# Finding the pressure that gives C (diamond) a chosen longitudinal speed of sound

Calculations with PBEsol in VASP are used to find the pressure at which C (diamond) has a longitudinal speed of sound of 18.101 km/s. A deviation of up to 0.020 km/s is accepted. Runs can only be done at 0, 3, 6, 9 and 12 GPa.

The search starts at 6 GPa. The result is 18.200 km/s. That is too high. One run does not show which way to go, so a second run is made at 0 GPa. It gives 18.024 km/s. By a linear estimate from the last two runs, the target lies at about 2.6 GPa. The next run uses the nearest setting, 3 GPa, and gives 18.114 km/s. That meets the target within the tolerance, so the search finishes with three runs.